Here I looked for the pressure that gives ZrHf2N2 (R3m) a mean nearest-neighbour distance of 2.266 Å, allowing a deviation of 0.001 Å. All runs used r2SCAN-L in VASP 6.6.1. Since the calculations can only be done at 0, 2.5, 5 and 10 GPa, the question really comes down to which of these settings gets closest.

The first run, at 0 GPa, gives 2.273 Å. The current result is too high, and pressure usually brings the atoms closer together. Putting those two together, the next setting to try was 5 GPa. It gave 2.258 Å. A linear estimate from the last two runs suggests 2.3 GPa. I ran the nearest available setting, 2.5 GPa, and got 2.266 Å. That is within the tolerance, so the search stops here.

For reference, here is every run in the order it was done.

| pressure (GPa) | mean nearest-neighbour distance (Å) |
|---|---|
| 0 | 2.273 |
| 5 | 2.258 |
| 2.5 | 2.266 |